This search goes through 13 crystals that contain cadmium to find a maximum zone-centre phonon frequency without LO shift of 468.38 cm⁻¹, within 20.00 cm⁻¹. We calculate the maximum zone-centre phonon frequency without LO shift with PBEsol in VASP for one crystal at a time. The following table collects the mean nearest-neighbour distance of the candidates, as earlier calculations give it.

```
candidate                  mean nearest-neighbour distance (Å)
Zn2CdSeS2 (I-4m2)                                        2.387
CdZnS2 (P6_3mc)                                          2.373
CsCdF3 (cubic perovskite)                                2.421
Be3Cd3SeS5 (P3m1)                                        2.231
MgZnCdO3 (P2_1/m)                                        2.139
CdPbS2 (P-4m2)                                           2.616
LiCdAu6 (P4/mmm)                                         2.829
CdCu2SnSe4 (I-42m)                                       2.451
Cs2CdS2O6 (R-3m)                                         1.898
CdSiAsP (I2_12_12_1)                                     2.362
NaCdP (P6_3mc)                                           2.634
Y3CdN (Pm-3m)                                            2.581
Mg2Zn3CdO6 (R3)                                          1.985
```

Among crystals that contain cadmium, a larger mean nearest-neighbour distance mostly goes with a lower maximum zone-centre phonon frequency without LO shift, as earlier results show. The search uses this to choose its candidates. The search starts with CdCu2SnSe4, whose maximum zone-centre phonon frequency without LO shift comes out as 224.69 cm⁻¹. This is too low, so the next candidate has a smaller mean nearest-neighbour distance: MgZnCdO3, with 2.139 Å. It gives 528.51 cm⁻¹. A linear estimate from the last two results points to a mean nearest-neighbour distance near 2.201 Å. The closest remaining candidate is Be3Cd3SeS5 (2.231 Å), which yields 634.50 cm⁻¹. Be3Cd3SeS5 does not follow the rule of thumb: its result lies further from the target, so more than the mean nearest-neighbour distance matters. A larger mean nearest-neighbour distance should bring the value down, so we try CsCdF3 (2.421 Å) and find 381.36 cm⁻¹. Joining the last two results by a straight line, we expect the target at a mean nearest-neighbour distance of about 2.356 Å. CdSiAsP, at 2.362 Å, lies nearest and gives 458.87 cm⁻¹. This value meets the target of 468.38 cm⁻¹, so the search has found its crystal.